**Pressure and the mean nearest-neighbour distance of ZrMoN2 (P-6m2)**

The target is a mean nearest-neighbour distance of 2.197 Å for ZrMoN2 (P-6m2), within 0.001 Å. To find the pressure that gives it, runs with PET-OMat-S in UPET 0.3.1 were made. Only the following settings are available for the runs: 0, 2.5, 5, 7.5 and 10 GPa.

The search begins at 7.5 GPa, which gives 2.178 Å. So far the value is too low. Since pressure usually brings the atoms closer together, the next setting lies on the side that corrects this, and 5 GPa gives 2.184 Å.

The last two runs, joined by a straight line, point to about -0.4 GPa. Taking the nearest setting, 0 GPa, gives 2.197 Å. With 2.197 Å at 0 GPa, the target of 2.197 Å is met after three runs.

For reference, the complete set of runs is tabulated here in chronological order.

| pressure (GPa) | mean nearest-neighbour distance (Å) |
|---|---|
| 7.5 | 2.178 |
| 5 | 2.184 |
| 0 | 2.197 |